# Finding the strain along the line at right angles to a shortest lattice vector under uniaxial stress for a target electron affinity in MoSe2 (single layer)

This search concerns MoSe2 (single layer) and its electron affinity. The target is 3.92 eV, with a tolerance of 0.01 eV. The setting to vary is the strain along the line at right angles to a shortest lattice vector under uniaxial stress, and the runs use PBE in CP2K. Calculations are available only at 0, +0.5, +1 and +2 %.

The first run is at 0 %. It gives 3.89 eV. The first run was made at a setting at one end of the range, and its value was too low, so only settings on one side remain. The next run therefore uses +0.5 %, which gives 3.92 eV. The result lies within the tolerance. The search took two runs in total.